The search covers 8 crystals of space group Aem2 for a maximum zone-centre phonon frequency without LO shift of 159.73 cm⁻¹, within 20.00 cm⁻¹. Each candidate is run separately with MACE-MPA-0 in MACE 0.3.16. The volume per atom of every candidate is known from earlier calculations and listed below.

\begin{tabular}{lr}
\hline
candidate & volume per atom (Å³) \\
\hline
LaMgAlO4 & 13.609 \\
LaMgScO4 & 13.117 \\
ZnCu2PbTe4 & 30.802 \\
LaYCuO4 & 13.326 \\
InCuO & 17.356 \\
TiZnCu2Te4 & 28.547 \\
Ta3Te2 & 26.850 \\
LaYMgO4 & 13.416 \\
\hline
\end{tabular}

Among crystals of space group Aem2, those whose volume per atom is larger have mostly shown a lower maximum zone-centre phonon frequency without LO shift in earlier results. The search uses this as a guide. The first candidate, LaYMgO4, gives 635.83 cm⁻¹. This is too high. The next candidate should have a larger volume per atom. TiZnCu2Te4, at 28.547 Å³, gives 245.34 cm⁻¹. The result is too high. Next comes ZnCu2PbTe4, whose volume per atom is larger (30.802 Å³). It gives 170.14 cm⁻¹. This crystal fits the target, so the search stops here.